Out of 11 crystals that contain tellurium, which one has a minimum direct gap of 1.26 eV, within 0.07 eV? We calculate minimum direct gap one candidate at a time with LDA in FLEUR. All structures had already been relaxed with PBE before these calculations. Here's the mean atomic mass of each candidate, which we already know:

```
candidate           mean atomic mass (u)
KLaTeS (R3m)                        84.4
BeCd3Te2Se2 (P3m1)                  94.9
CdPb2Te2Se (P-3m1)                 143.5
Ge2TeSe (R-3m)                      88.0
NaLiCu2Te2 (P-3m1)                  68.7
KYTeS (R3m)                         71.9
KScTeS (R3m)                        60.9
Pb8TeSeS6 (R-3m)                   128.5
TeO2 (P4_32_12)                     53.2
MgPb2TeO6 (Fm-3m)                   66.2
ZnCdTe2 (P-4m2)                    108.2
```

Here's a helpful pattern: among crystals that contain tellurium, the mean atomic mass and the minimum direct gap tend to move in opposite directions. A higher mean atomic mass mostly means a smaller minimum direct gap.

First up is BeCd3Te2Se2: 0.21 eV. This is too low. A crystal with a lower mean atomic mass is next. This is KScTeS, with a mean atomic mass of 60.9 u. It gives 1.22 eV. This crystal fits, and the search ends after two runs.